**Finding the number of layers that gives GaS (P6_3/mmc) a chosen ionisation energy**

Using PBE+D3(BJ) in VASP, we look for the number of layers that brings the ionisation energy of GaS (P6_3/mmc) to 5.713 eV, within 0.030 eV. Runs are available at 1, 2, 3 and 4 layers and at no other setting, so the answer must be one of these.

At 2 layers, our first run yields 5.945 eV. The value lies above the target. A single run gives no direction, so we add a second run at 1 layer, which gives 6.260 eV. That moves us away from the target. We turn round and run at 3 layers, which gives 5.801 eV. The value approaches the target but does not reach it. At 4 layers, further along, we get 5.727 eV. We are now within the tolerance, so no further run is needed. The search takes four runs in total.

For reference, the table sets out all the runs so far, from first to last.

<table>
<tr><th>layers</th><th>ionisation energy (eV)</th></tr>
<tr><td>2</td><td>5.945</td></tr>
<tr><td>1</td><td>6.260</td></tr>
<tr><td>3</td><td>5.801</td></tr>
<tr><td>4</td><td>5.727</td></tr>
</table>